Search over share of Al replaced by Ga for a specified band gap of Al2AsP (Pmn2_1)

At what share of Al replaced by Ga does Al2AsP (Pmn2_1) have a band gap of 1.009 eV, within 0.020 eV? This is determined by calculation, using LDA in CP2K. Only the settings 0, 25, 50, 75 and 100 % are available for calculation.

The first run, at 50 %, gives 1.238 eV. The value is above the target. With only one point the direction is unknown, so we tried 25 %, which gives 1.287 eV. Wrong direction: the next run was therefore at 100 %, on the opposite side, and gives 1.012 eV. This is within tolerance of the target, so the search ends after three runs.